Minimum direct gap of KMgH3 (cubic perovskite) as a function of biaxial strain in the (001) plane

At which biaxial strain in the (001) plane does KMgH3 (cubic perovskite) reach a minimum direct gap of 4.524 eV, to within 0.008 eV? This is settled by PBE+D3 calculations run in SIESTA 5.4.2. We can run at -0.75, 0, +0.75 and +1.5 %, with nothing in between.

Run 1, at +0.75 %, comes out at 4.429 eV. That is too low, and one run does not show which way to move, so a second run goes at +1.5 %. It gives 4.361 eV. The target should fall at about -0.30 %, going by a straight line through the last two runs. 0 % is the nearest available choice and gives 4.501 eV. Going further in the same direction, to -0.75 %, gives 4.543 eV, since the last step did not go far enough. Between the neighbouring settings -0.75 % and 0 % the result passes 4.524 eV, but neither run lands within tolerance. Best available is -0.75 % (4.543 eV). Interpolating linearly gives about -0.41 %.